# Screening of films that contain antimony for a target ionisation energy

Calculations with r2SCAN in GPAW are performed on one candidate at a time to find which of 14 films that contain antimony has an ionisation energy of 4.80 eV, within 0.06 eV.

As a starting point, the band gap of each candidate, as determined in earlier calculations, is shown below.

```
candidate,crystal structure,film,band gap (eV)
AlSb(110),zinc blende,6.6 Å,0.309
SrHfSb2(11-20),R-3m,8.4 Å,0.370
GaSb(10-10),wurtzite,11.2 Å,0.668
AlIn2Sb3(010),Imm2,13.6 Å,1.070
AlInSbP(11-20),R3m,10.8 Å,1.109
AlIn2SbP2(010),Imm2,10.7 Å,0.677
GaIn2SbAs2(010),Cm,6.4 Å,0.561
CsSbF6(11-20),R-3,7.6 Å,6.751
Al4Sb2AsP(010),Cm,8.3 Å,1.242
Al6SbAs3P2(010),Cm,18.2 Å,1.673
KCdSb(100),P4/nmm,19.2 Å,0.527
Al4InSb4P(100),I-4,14.4 Å,0.665
CaZn2Sb2(10-11),P-3m1,13.6 Å,0.612
Al3Ga2Sb5(100),Imm2,6.5 Å,0.292
```

The choice of candidates was guided by earlier results for films that contain antimony, according to which those with a larger band gap mostly show a higher ionisation energy.

A value of 4.02 eV is found for the first candidate, CaZn2Sb2(10-11).

This result is too low, so a crystal with a larger band gap is taken next: Al6SbAs3P2(010), with a band gap of 1.673 eV. It gives 5.35 eV.

A straight line through the last two results places the target at a band gap of about 1.234 eV. Of the remaining candidates, Al4Sb2AsP(010) comes nearest (1.242 eV) and gives 5.37 eV.

For Al4Sb2AsP(010), the result departs from the target rather than approaching it, which shows that the band gap does not fully determine the outcome. The search proceeds. To lower the result, a crystal with a smaller band gap is selected: GaSb(10-10) (0.668 eV). Its calculation yields 4.70 eV.

A straight-line estimate through the latest two results gives a band gap of about 0.754 eV. Of the candidates not yet calculated, AlIn2SbP2(010) lies nearest, at 0.677 eV, and yields 4.82 eV.

This crystal meets the target within the tolerance and is thus the one being looked for.